Here the aim is to find, among 11 crystals that contain copper, one with a maximum zone-centre phonon frequency without LO shift of 397 cm⁻¹, within 8 cm⁻¹. The calculations use PBE in GPAW and cover one candidate at a time.

For each candidate, the known mean atomic mass is listed below.

| candidate | mean atomic mass (u) |
|---|---|
| CuInS2 (R-3m) | 60.62 |
| Al4CuRh (I422) | 45.73 |
| AlCu (WC type) | 45.26 |
| LiCu2 (CdI2 type) | 44.68 |
| InCuO2 (R-3m) | 52.59 |
| CuAuCl2 (P3m1) | 82.85 |
| In4CuAg (I422) | 105.12 |
| Al6Cu2Ru (P-3m1) | 43.34 |
| NiCu3 (Cu3Au type) | 62.33 |
| GaCuAsCl (Cc) | 60.91 |
| Cu3Ir (Fm-3m) | 95.71 |

The choice is guided by earlier results. For crystals that contain copper, those with a higher mean atomic mass mostly show a lower maximum zone-centre phonon frequency without LO shift. The first candidate is Al4CuRh. Its maximum zone-centre phonon frequency without LO shift comes out as 339 cm⁻¹. Since this is too low, LiCu2 is chosen next. Its mean atomic mass, 44.68 u, is lower. It gives 392 cm⁻¹. The value is close enough to 397 cm⁻¹. This crystal is therefore the answer.